What strain along [100] under uniaxial stress puts the density of Si3Ge3Sn2 (Cm) at 4.492 g/cm³? Within 0.005 g/cm³ is good enough. We try settings one by one with GFN1-xTB in tblite. Runs are possible at -2.4, -1.2, 0, +1.2 and +2.4 %. That's the full list.

Let's begin at 0 %. We get 4.470 g/cm³. Our value is too low. Because stretching a crystal usually lowers its density, the next step is -1.2 %. It gives 4.495 g/cm³.

That is close enough to 4.492 g/cm³. The search is done after two runs. If we interpolate between the runs, we'd hit exactly 4.492 g/cm³ at about -1.06 %.